**Tuning of BaSi2 (CdI2 type) toward a target lattice parameter a by means of the share of Ba replaced by Sc**

The question addressed here is which share of Ba replaced by Sc yields a lattice parameter a of 3.991 Å for BaSi2 (CdI2 type), within 0.003 Å. It is answered by HSE06 calculations in the unnamed code. The settings accessible to the calculations are restricted to 0, 11.11, 16.67 and 25 %.

A first run at 11.11 % gives 4.020 Å. This value is too high. Since a single run does not show in which direction the setting must be changed, a second calculation is performed at 0 %, which gives 4.045 Å. The last two runs define a straight line that meets the target near 24.0 %. The closest setting that can be used is 25 %, which gives 3.990 Å. The result therefore agrees with the target of 3.991 Å within the tolerance, so no further runs were made. In total, three runs were required.